Goal: among 14 films that contain silicon, find one whose ionisation energy is 5.831 eV within 0.200 eV. Calculations use LDA in VASP, one crystal at a time. The table lists the mean nearest-neighbour distance of each candidate from earlier calculations.

```
candidate,crystal structure,film,mean nearest-neighbour distance (Å)
SiPbC2(11-20),P3m1,3.4 Å,1.8602
Si3N4(0001),P6_3/m,5.8 Å,1.6563
Si3F(0001),–,"10 Å, H-capped, F at the surface",1.9746
SiO2(001),P4_12_12,8.6 Å,1.5856
HfSiC2(11-20),P3m1,8.3 Å,1.9005
ZnSiN2(11-20),R3m,6.1 Å,1.7380
Sc2Si2O7(110),C2/m,5.0 Å,1.6975
LiSi2N3(110),Cmc2_1,9.1 Å,1.7309
NaAlSi(100),P4/nmm,8.1 Å,2.6558
Ag2HgSiTe4(100),I-42m,9.3 Å,2.5801
HfSiO4(110),I4_1/amd,6.9 Å,1.7123
Si3Br(0001),–,"10 Å, H-capped, Br at the surface",2.2805
Si2GeN4(010),P2_1/m,7.4 Å,1.6991
Si15As2N18(0001),–,"7 Å, As at the surface",1.7805
```

Among films that contain silicon, mean nearest-neighbour distance and ionisation energy mostly move in opposite directions: a larger mean nearest-neighbour distance tends to mean a lower ionisation energy. This guides our choice.

1. For SiPbC2(11-20), the first candidate, the ionisation energy is 5.074 eV.
2. Below target. Si3N4(0001) has a smaller mean nearest-neighbour distance, 1.6563 Å, and gives 6.411 eV.
3. A straight line through the last two results puts the target at a mean nearest-neighbour distance of about 1.7448 Å. Of the remaining crystals, ZnSiN2(11-20) comes nearest (1.7380 Å). It gives 5.880 eV.

That matches 5.831 eV. The search ends after three runs.